To find a maximum gap near the Fermi level of 0.475 eV, within 0.050 eV, among 11 point defects in crystals that contain silicon, I ran LDA calculations in CP2K 2026.2 for one candidate after another.

Listed here is the distance to the site's neighbours of each candidate, as obtained in earlier calculations.

| candidate | crystal structure | defect | mean distance to neighbours (Å) |
|---|---|---|---|
| Si3Ge3N8 | P-6 | Sb-doped, cell of 28 atoms | 2.038 |
| Si7Ge6C | R3 | B-doped, cell of 28 atoms | 2.072 |
| Si2Ge | P3m1 | Al-doped, cell of 24 atoms | 2.408 |
| ZnSiN2 | R3m | S-doped, cell of 28 atoms | 2.081 |
| Si3Ge4Sn | Amm2 | 12.5% Sb, +2.4% biaxial strain in the (001) plane | 2.641 |
| Si7Ge3 | Cm | As-doped, cell of 30 atoms | 2.416 |
| Si7SnC8 | R3m | 4.76% Ga | 1.991 |
| SiH | P-3m1 | Al-doped, cell of 36 atoms | 1.585 |
| SiGe2 | F222 | 12.5% As, −1% biaxial strain in the (110) plane | 2.430 |
| Si3Ge7 | R3m | In-doped, cell of 30 atoms | 2.543 |
| Si2GeC3 | P3m1 | Ga-doped, cell of 24 atoms | 2.021 |

Among point defects in crystals that contain silicon, a larger distance to the site's neighbours has generally gone together with a smaller maximum gap near the Fermi level in earlier results. The selection here is guided accordingly.

1. For the first candidate, In-doped Si3Ge7, the maximum gap near the Fermi level comes out as 0.237 eV.
2. The value is too low. Moving to a smaller distance to the site's neighbours, the next candidate was Al-doped Si2Ge, with 2.408 Å, and it gave 0.380 eV.
3. Too low, so B-doped Si7Ge6C was next, as its distance to the site's neighbours of 2.072 Å is smaller. The result was 0.470 eV.

This crystal is therefore the one that was sought.